Task: find the biaxial strain in the (11-20) plane at which the Fermi velocity of Zn (hcp) reaches 14.0 ×10⁵ m/s, within 0.1 ×10⁵ m/s. Calculations use PBEsol in VASP. We can run at 0, +0.75, +1.5 and +2.25 % and at no other setting.

At 0 %, the first calculation gives 14.4 ×10⁵ m/s.

Too high on the first run, which used an end setting. The remaining settings all lie on one side. Next: +0.75 %. Result: 14.3 ×10⁵ m/s.

Right direction, too small a step. We go on to +1.5 %. Result: 14.0 ×10⁵ m/s.

The result is close enough to 14.0 ×10⁵ m/s. The search ends here, after three runs.